Which of 10 crystals of the Cu3Au type has a maximum zone-centre phonon frequency without LO shift of 305.1 cm⁻¹, within 3.0 cm⁻¹? I calculated the maximum zone-centre phonon frequency without LO shift for one candidate at a time, using LDA in the unnamed plane-wave code. Earlier calculations already give the volume per atom of every candidate. They are listed below.

```
candidate  volume per atom (Å³)
TiPt3                     14.52
Ni3Cu                     10.21
ThRh3                     16.48
FePt3                     14.00
GaAg3                     15.79
TaPt3                     15.14
CrPt3                     14.08
ThPt3                     17.92
GaCu3                     11.57
NiPt3                     13.69
```

In earlier results for crystals of the Cu3Au type, the maximum zone-centre phonon frequency without LO shift was mostly lower where the volume per atom was larger. I took this as the guide for the search.

ThPt3 comes first. The calculation gives 151.3 cm⁻¹. Since the value is too low, the next choice is Ni3Cu, whose volume per atom is smaller at 10.21 Å³. The result is 306.7 cm⁻¹. That meets the target of 305.1 cm⁻¹, and the search stops after two runs.